Target: a formation energy of -0.4215 eV/atom for AlWS4 (Cmmm), tolerance 0.0080 eV/atom. Variable: share of S replaced by Se. Calculations: SevenNet-l3i5 in SevenNet. The set of permitted settings is 0, 25, 50, 75 and 100 %. Runs outside this set are not possible.

The first run, at 25 %, gives -0.4455 eV/atom. The result is below the target. A second run at 75 % is needed to see which way to go, and it gives -0.3842 eV/atom.

From a straight line through the two latest results, the target falls at roughly 45 %. The closest available setting is 50 %. It yields -0.4260 eV/atom. This is within tolerance of the target, and the search ends.